The target is a uniaxial stress of 5.361 GPa ± 0.500 GPa for Mg6ZnO7 (R-3m). The strain along [0001] under uniaxial stress is varied, and each setting is evaluated with PET-OMAD-S+D3(BJ) in UPET. No settings other than -1.6, -0.8, +0.8 and +1.6 % are accessible in the calculations.

The first run, at -0.8 %, gave -2.677 GPa. Because more stretching needs more tensile stress, a result that is too low indicates on which side the next setting lies. +0.8 % was therefore run, giving 2.639 GPa. Joining the last two results by a straight line puts the target at roughly +1.62 %. At +1.6 %, the nearest available setting, the result was 5.348 GPa. This is within the tolerance of the target, and the search was ended after three runs.